This section finds, by PBEsol calculations in Quantum ESPRESSO, the strain along [010] under uniaxial stress at which the volume per atom of Al3As2P (Imm2) comes within 0.008 Å³ of 21.937 Å³. Calculations are available only at -1.5, -1, -0.5 and 0 %.

Starting at 0 %, the value obtained is 21.998 Å³. The result is too high. The next setting, -1 %, was taken on the side indicated by the fact that stretching a crystal usually gives it more volume. It gave 21.887 Å³. A straight line through the last two runs reaches the target at about -0.55 %. The nearest available setting is -0.5 %, which gives 21.941 Å³. This satisfies the tolerance for the target value 21.937 Å³, and the search ends after three runs.